### Which of the films that contain silicon has the wanted minimum direct gap

We search 15 films that contain silicon for a minimum direct gap of 3.208 eV, with a tolerance of 0.100 eV. Candidates are calculated one by one using r2SCAN in VASP 6.6.1.

The table below lists the mean nearest-neighbour distance of each candidate from earlier calculations.

```
candidate,crystal structure,film,mean nearest-neighbour distance (Å)
ZnSiP2(110),I-42d,5.7 Å,2.225
Si2GeN4(010),P2_1/m,7.4 Å,1.701
Si4C(11-20),R3m,3.5 Å,2.019
CuSi2N3(110),Cmc2_1,9.5 Å,1.731
SnSiO4(010),Cmmm,6.4 Å,1.841
CdSiTeC(11-20),R3m,3.9 Å,2.034
WSiC2(11-20),R3m,6.2 Å,1.874
Rb2SiF6(110),Fm-3m,6.1 Å,1.956
SiO2(001),rutile,6.7 Å,1.699
ZnSiN2(100),Pna2_1,7.9 Å,1.743
HfSiC2(11-20),R3m,8.3 Å,1.927
ZrSiGe2O8(010),Cmmm,9.6 Å,1.822
TiSi3C4(11-20),P3m1,7.8 Å,1.849
ZrSiSe(100),P4/nmm,7.2 Å,2.613
SiN2(001),Pa-3,8.9 Å,1.602
```

For films that contain silicon, earlier results link a larger mean nearest-neighbour distance to a smaller minimum direct gap in most cases. The choice of candidates follows this rule. For TiSi3C4(11-20), the first candidate, the calculation gives 0.997 eV. This is too low, so the next candidate has a smaller mean nearest-neighbour distance: SiO2(001), with 1.699 Å. It gives 3.232 eV. The search ends with this crystal, which meets the target after two runs.